Using UPET with PET-OMat-S, we search for the strain along [100] under uniaxial stress at which the density of Fe2Ni9Pt (P4/mmm) equals 10.141 g/cm³, allowing 0.006 g/cm³. Runs can be performed at -2, -1, 0, +1 and +2 %, but not at any intermediate setting.

A first run at 0 % gives 10.152 g/cm³. Given that stretching a crystal usually lowers its density, we step from a result that is too high to +2 %. There we find 10.092 g/cm³.

We narrow the range between 0 % and +2 % with a run at +1 %, which gives 10.123 g/cm³. The search ends without a match. Results for 0 % and +1 %, two adjacent settings, enclose 10.141 g/cm³ but both miss the tolerance. We report 0 %, at 10.152 g/cm³, as the closest, and estimate from a straight line that the target would be reached at about +0.4 %.